### Tuning the lattice parameter c of YSc2Al2GaN6 (C2) by pressure

This study addressed the pressure required for a lattice parameter c of 5.3643 Å in YSc2Al2GaN6 (C2), within 0.0020 Å. The lattice parameter c was calculated with PBE using VASP. Only the settings 0, 2, 4 and 6 GPa were available for the calculations.

The starting point was 0 GPa, with a result of 5.3841 Å. It is known that pressure usually shortens the lattice parameters. As the current value was too high, 4 GPa was tried next and yielded 5.3632 Å. The target of 5.3643 Å was thus met within the tolerance, and no further runs were made.